The search covers 16 crystals of three elements, looking for a mean nearest-neighbour distance of 1.88 Å within 0.04 Å. I calculated the mean nearest-neighbour distance for one candidate at a time, with PET-MAD-S 1.6 in UPET.

The mean atomic mass of every candidate was known beforehand. Here it is:

```
candidate  structure  mean atomic mass (u)
MgZn2O3         P3m1                  33.8
Al4GaAs5         R3m                  55.2
AlGa4N5        I-4m2                  37.6
RbK2Bi       Heusler                  93.2
InAuSn          I4mm                 143.5
ZrHfO4          Pmma                  55.6
TaVSe5          Cmmm                  89.5
ZrSi4C5          I-4                  26.4
Au5Pd3Sn8      P-3m1                 140.9
Cu3AsS4        P-43m                  49.2
ZnRuP2           R3m                  57.1
GaIn4As5         R3m                  90.4
Al3GaSb4        Pmm2                  79.7
Mg5Cd3S8       P-42m                  44.7
ReMoO6        P42_12                  47.3
CuGe2N3       Cmc2_1                  41.8
```

A helpful pattern from earlier work on crystals of three elements is that those with a higher mean atomic mass mostly have a larger mean nearest-neighbour distance. We can use that to decide which candidate to try.

1. I started with Al4GaAs5, which gives 2.46 Å.
2. The value is too high. Going to a lower mean atomic mass leads to ZrSi4C5 at 26.4 u, which gives 1.91 Å.

That is close enough to 1.88 Å, so the search stops with this crystal.